Picking one of the crystals of three elements by its refractive index

Which of these 13 crystals of three elements has a refractive index of 3.5, within 0.1? To answer that, the candidates were calculated one at a time with PBEsol in the unnamed plane-wave code. We already have the band gap of each candidate from previous calculations. They are:

```
candidate  structure  band gap (eV)
ThCN            C2/m            1.3
Ba2SrO3         Cmcm            2.6
BaTiO3           R-3            3.6
Al4GaN5          R3m            2.8
NbAsO4           P-1            2.3
Al5As2P3       I-4m2            1.3
CsAs4F13         I-4            5.3
ZrGeO4        I4_1/a            3.9
CaAg2O2     I4_1/amd            1.4
Zn4BeSe5         I-4            1.7
In2SeS        Pmn2_1            0.6
ScGa5N6           R3            2.2
Ti2N2O        Cmc2_1            2.1
```

A helpful pattern from earlier work on crystals of three elements is that those with a larger band gap mostly have a lower refractive index. We can use that to decide which candidate to try. For the first run I took ZrGeO4, and the result is 2.2. The result is below the target. I therefore moved to a crystal with a smaller band gap, namely In2SeS (0.6 eV), which gives 3.5. This crystal is the answer, since its result is within the tolerance of the target.